The aim is to find the biaxial strain in the (110) plane that brings the mean nearest-neighbour distance of KLiSe (P4/nmm) to 2.8440 Å, with a tolerance of 0.0010 Å. Runs were done with PBEsol in GPAW 26.7.0. Only a fixed set of settings can be used for the runs, namely -0.75, 0, +0.75 and +1.5 %.

At 0 %, a value of 2.8551 Å is obtained. The value so far is too high. Since stretching a crystal usually moves its atoms apart, the next run uses -0.75 %, which gives 2.8446 Å. That lies within the tolerance, and no further runs were needed.